The target was a Fermi velocity of 6.190 ×10⁵ m/s for NbAu2 (P6/mmm), with a tolerance of 0.020 ×10⁵ m/s, and the setting to find was the pressure. All runs used optB86b-vdW in VASP 6.6.1. The calculations could only be run at 0, 4, 8 and 12 GPa.

The first run, at 0 GPa, gave 6.028 ×10⁵ m/s. The result from the first run, made at an end setting, was too low. Because no setting existed past that end, the search could only continue in one direction, and 4 GPa gave 6.178 ×10⁵ m/s. Since that was close enough to 6.190 ×10⁵ m/s, no further runs were needed.